### Exercise: setting the band gap of GaP (R-3m) by changing the shear strain between [11-20] and [1-100]

The goal is to find the shear strain between [11-20] and [1-100] that brings the band gap of GaP (R-3m) to 0.44 eV, with a tolerance of 0.01 eV. Each run is a WC+SOC calculation in GPAW 26.7.0. The atomic positions and cell shapes were relaxed with PBEsol first. The settings you can choose from are 0, +1.5, +3 and +4.5 %, and nothing in between can be run.

Our first run is at +3 %. The result is 0.52 eV. This value is above the target. With only one point, the direction is not yet clear, so we try 0 % next and get 0.64 eV. Fitting a straight line through the last two runs gives about +5.0 % for the target. The next run is therefore at +4.5 %, the nearest available setting, and gives 0.44 eV. This is within the tolerance, so the search ends here.